Aim: to find the strain along [100] under uniaxial stress at which the uniaxial stress of Cu3SbS4 (I-42m) reaches −0.439 GPa, within 0.100 GPa. Method: r2SCAN+D3(BJ)+SOC calculations in the unnamed plane-wave code. Calculations can be carried out at the following settings only: -2, -1, +1 and +2 %.

First setting: −2 %. Result: −1.002 GPa. The current result is too low. It is known that more stretching needs more tensile stress, so the search moves to +1 %, where the value is 0.516 GPa.

Drawing a straight line through the two latest results puts the target near −0.9 %, so the next run is at −1 %. It gives −0.509 GPa. The value is within the tolerance, which ends the search after three runs.